For MnFe (P4/nmm), we vary the biaxial strain in the (001) plane and calculate the density with PBEsol in VASP 6.6.1 until it meets 8.498 g/cm³, within 0.009 g/cm³. We can run calculations only at -1.5, 0, +0.75 and +1.5 %.

A first run at +0.75 % returns 8.552 g/cm³. Because stretching a crystal usually lowers its density, a result that is too high points to +1.5 % as the next setting. That run gives 8.503 g/cm³. This lies within the tolerance of the target, so the search ends here.